We are looking for a crystal with an effective electron mass of 0.368 mₑ, give or take 0.005 mₑ, among 10 crystals that contain caesium. Each candidate is calculated in turn with PBE, using PySCF 2.15.1. Values of minimum direct gap already calculated for the candidates:

<table>
<tr><th>candidate</th><th>structure</th><th>minimum direct gap (eV)</th></tr>
<tr><td>Cs3KAg2Sb2</td><td>Pm</td><td>1.10</td></tr>
<tr><td>Cs2Pb2I3Br3</td><td>Pmm2</td><td>1.67</td></tr>
<tr><td>Cs3KAg2Bi2</td><td>Pm</td><td>0.74</td></tr>
<tr><td>Cs3KAg2As2</td><td>Pm</td><td>0.92</td></tr>
<tr><td>CsBr</td><td>rock salt</td><td>4.22</td></tr>
<tr><td>Cs2BaPbCl6</td><td>P4/mmm</td><td>2.74</td></tr>
<tr><td>Cs2HBr</td><td>P4/mmm</td><td>3.36</td></tr>
<tr><td>Cs2IBr</td><td>P4/mmm</td><td>3.66</td></tr>
<tr><td>Cs2Pb2I3Cl3</td><td>Pmm2</td><td>1.84</td></tr>
<tr><td>CsBa2AsBr2</td><td>P-6m2</td><td>1.08</td></tr>
</table>

As a guide: in earlier results for crystals that contain caesium, a larger minimum direct gap usually came with a larger effective electron mass. The calculation for Cs3KAg2As2, the first candidate, gives 0.277 mₑ. Below target, hence a candidate with a larger minimum direct gap: Cs2BaPbCl6, with 2.74 eV, giving 0.370 mₑ. That matches the target of 0.368 mₑ. Search closed after two runs.